Determination of the pressure yielding a specified mean nearest-neighbour distance for SiS2 (P3_221)

The question is at which pressure the mean nearest-neighbour distance of SiS2 (P3_221) comes to 2.1371 Å, within 0.0009 Å. It was answered by calculations with PBEsol using VASP. Calculations can be performed only at the following settings: 0, 1.5, 3 and 4.5 GPa.

Initially, a value of 2.1432 Å was obtained at 0 GPa. The result up to this point was too high. This, together with the fact that pressure usually brings the atoms closer together, led to 1.5 GPa being calculated next, and 2.1367 Å was obtained. The target of 2.1371 Å was thus met within the tolerance, and no further runs were made.